Among 14 crystals of three elements, I searched for a band gap of 0.79 eV within 0.10 eV, running PBE+D3 in VASP for one candidate at a time. Structures were not relaxed at this level but taken from a PBE relaxation.

The mean atomic mass of each candidate is already known:

```
candidate         structure  mean atomic mass (u)
Al2GaN3                  Cm                 27.62
SiCO4                C222_1                 17.35
CsSnI3     cubic perovskite                126.46
GaCuS2               Pmn2_1                 49.35
MgAlAu2            P6_3/mmc                111.31
Zn3CdO4                  Cm                 46.57
Al5AsP4               I-4m2                 33.37
Ga3InO6                 R-3                 42.00
Si2PbC3                Imm2                 49.90
CaMgS2                 R-3m                 32.13
SiGeO4               P2_1/c                 27.45
BaGeO3                  R32                 51.59
Cd2SnO4                Pbam                 58.22
Cd6HgTe7                R3m                126.30
```

The choice is guided by earlier results for crystals of three elements, where a higher mean atomic mass mostly came with a smaller band gap.

The calculated band gap of CsSnI3, the first candidate, is 0.47 eV.

Since the value is too low, a lower mean atomic mass is needed. Cd6HgTe7, with 126.30 u, gives 0.20 eV.

For Cd6HgTe7 the value moved away from the target. The tendency with mean atomic mass does not hold here. Since the value is too low, a lower mean atomic mass is needed. MgAlAu2, with 111.31 u, gives 0.00 eV.

MgAlAu2 breaks the expected trend, which shows that mean atomic mass does not account for everything. Since the value is too low, a lower mean atomic mass is needed. Cd2SnO4, with 58.22 u, gives 0.43 eV.

Too low, so next a crystal with a lower mean atomic mass: Si2PbC3 (49.90 u), which gives 0.80 eV.

This crystal meets the target within the tolerance. Total: five runs.